The task is to locate the pressure for which the lattice parameter a of Zr3HfO8 (C2/m) equals 11.7783 Å, with a tolerance of 0.0100 Å. All runs use PET-MAD-S 1.6 in UPET 0.3.1. Calculations are available only at 0, 4, 8 and 16 GPa, so the question can be answered only for these settings.

For the first run, at 4 GPa, the value obtained is 11.8426 Å. It is known that pressure usually shortens the lattice parameters. With the current value too high, the search therefore continues at 16 GPa, where the result is 11.6806 Å.

A linear estimate based on the last two results gives about 8.8 GPa. At 8 GPa, the nearest available setting, the value is 11.7852 Å. With this value inside the tolerance, no further runs are needed.

In order of execution, the runs are summarized in the table below.

```
pressure (GPa)	a (Å)
4	11.8426
16	11.6806
8	11.7852
```